The question is which of 9 crystals that contain tin has a band gap of 0.49 eV, within 0.10 eV. The band gap is calculated with r2SCAN in VASP, one candidate at a time. The crystal structures were relaxed beforehand with PBE, not with the method used for these values. The mean atomic mass of each candidate, known in advance, is listed here.

| candidate | mean atomic mass (u) |
|---|---|
| Cd3Sn3B2C2 (P-6m2) | 73.90 |
| HgSnTeSe (P4/mmm) | 131.47 |
| SnPbTeS (Cm) | 121.39 |
| MnSnAs2O8 (C2/m) | 37.62 |
| Ba2RuSnO6 (P4/mmm) | 59.04 |
| CaSc2SnO6 (R3) | 34.47 |
| BaSn2PbO6 (Pmm2) | 67.79 |
| Hf2TiSnO8 (P2) | 54.30 |
| Au2PtSnO4 (P-3m1) | 96.47 |

Among crystals that contain tin, a higher mean atomic mass has mostly gone together with a smaller band gap in earlier results, and we can use that to pick candidates.

For HgSnTeSe, the first one tried, the band gap is 0.00 eV. Too low. A lower mean atomic mass should help, so SnPbTeS is next, with a mean atomic mass of 121.39 u, and it gives 0.50 eV. So this crystal is the one, found after two runs.